### Finding the pressure that gives LiCoSeO (R3m) a chosen volume per atom

This section records a search for the pressure at which the volume per atom of LiCoSeO (R3m) equals 12.06 Å³ to within 0.05 Å³. All runs used PBE+U in SIESTA. My runs can be set up at 0, 1.5, 3, 4.5 and 6 GPa and nowhere else.

My first run was at 0 GPa, and the result is 12.88 Å³. So far the value is too high. Since pressure lowers the volume per atom, I moved to 3 GPa, which gives 12.29 Å³.

A straight line through the last two runs reaches the target at about 4.2 GPa. The nearest setting available is 4.5 GPa, which gives 12.08 Å³. That result lies close enough to the target of 12.06 Å³, and the search stops after three runs.